The task: among 9 crystals of two elements, find one with a refractive index of 1.324, give or take 0.040. Each candidate is calculated separately with LDA, using Quantum ESPRESSO 7.5. The structures used here were relaxed beforehand with PBEsol. For each candidate, the minimum direct gap is known from earlier calculations and is shown in the table.

| candidate | structure | minimum direct gap (eV) |
|---|---|---|
| BeF2 | P6_222 | 7.90 |
| CO2 | P4_12_12 | 6.62 |
| TiO2 | P4_2/nmc | 2.42 |
| CdF2 | P6_222 | 3.54 |
| SrS | rock salt | 2.70 |
| ZrO2 | P4_2/nmc | 4.07 |
| Si3N4 | Fd-3m | 3.30 |
| SiO2 | P3_121 | 5.90 |
| La2O3 | P-3m1 | 3.84 |

This trend holds for crystals of two elements in earlier results: a larger minimum direct gap mostly comes with a lower refractive index. It helps us decide which candidate to try. First up is SiO2, with a result of 1.580. Since the result exceeds the target, the next candidate has a larger minimum direct gap. This is CO2 (6.62 eV), which gives 1.817. So CO2 did not behave as the rule of thumb predicts. The minimum direct gap does not tell the whole story, but we continue the search. Since the result exceeds the target, the next candidate has a larger minimum direct gap. This is BeF2 (7.90 eV), which gives 1.330. The result is close enough, so the search can stop here with this crystal.